The biaxial strain in its plane at which HgSbSeS2 (single layer) attains a chosen band gap

For HgSbSeS2 (single layer), we searched for the biaxial strain in its plane that brings the band gap to 2.185 eV, allowing a deviation of 0.020 eV, using GLLB-SC as implemented in GPAW. The geometries used throughout were relaxed beforehand with PBEsol, a different method from the one used for the properties. Runs are available at 0, +0.8, +1.6 and +3.2 % and at no other settings.

At 0 %, the starting point, the result is 2.115 eV. Because the first run was already at a limit of the range and came out too low, the remaining choices all fall on one side. +1.6 % was next in line and produced 2.254 eV.

A straight line through the last two runs reaches the target at about +0.81 %. The nearest available setting is +0.8 %, which gives 2.180 eV. This meets the target of 2.185 eV within the tolerance, which concludes the search.